Calculations with PBEsol in GPAW are used to find the strain along [001] under uniaxial stress at which the mean nearest-neighbour distance of CaIn2Si2 (P4mm) comes to 2.7823 Å, allowing a deviation of 0.0006 Å. The available settings are restricted to 0, +0.5, +1 and +1.5 %, and no intermediate values can be computed.

Starting at 0 %, one obtains 2.7745 Å. The next run uses +1 % and gives 2.7820 Å. This setting was chosen because the value so far was too low, and stretching a crystal usually moves its atoms apart. The result is thus close enough to the target, and the search is complete after two runs.